# Choosing the pressure that gives YGaN2 (P-4m2) a wanted lattice parameter c

For YGaN2 (P-4m2), where does the lattice parameter c hit 4.75 Å, to within 0.01 Å, as we vary the pressure? We find out with PBEsol in VASP. Keep in mind, though, that runs are possible at 0, 2.5, 5 and 7.5 GPa and nowhere in between.

Our opening run at 0 GPa yields 4.83 Å.

The value so far is too high, and since pressure usually shortens the lattice parameters, the next setting to try is 5 GPa, which gives 4.78 Å.

Drawing a straight line through the last two points puts the target near 8.0 GPa, so we go to 7.5 GPa, the closest available setting, and get 4.75 Å.

This lands close enough to 4.75 Å, so we are done after three runs.